At which share of Te replaced by Se does the lattice parameter a of Mo4Te5S3 (Pm) reach 5.786 Å, within 0.010 Å? Calculations with LDA in SIESTA are used to find it. Runs are possible at 0, 20, 60, 80 and 100 % only.

At 100 %, the result is 5.565 Å.

Too low at the extreme setting, so the next run moves inward. At 60 % the result is 5.650 Å.

Not yet far enough. The search continues to 0 %, where the result is 5.793 Å.

That meets the target of 5.786 Å. Search complete.